Finding the share of Cu replaced by Au that gives CuSn (NiAs type) the wanted lattice parameter c

The task was to determine the share of Cu replaced by Au that brings the lattice parameter c of CuSn (NiAs type) to 5.7015 Å within 0.0300 Å. I used PBE in GPAW for this. Please keep in mind that the runs are restricted to 0, 25, 50, 75 and 100 %.

A first run at 75 % gave a value of 5.5136 Å. Since the value was too low and the direction was not yet known, I made a second run at 50 %, obtaining 5.3421 Å. The last step went the wrong way, so the next run was on the other side, at 100 %. It gave 5.6880 Å. With this result the target is met within the tolerance, after three runs.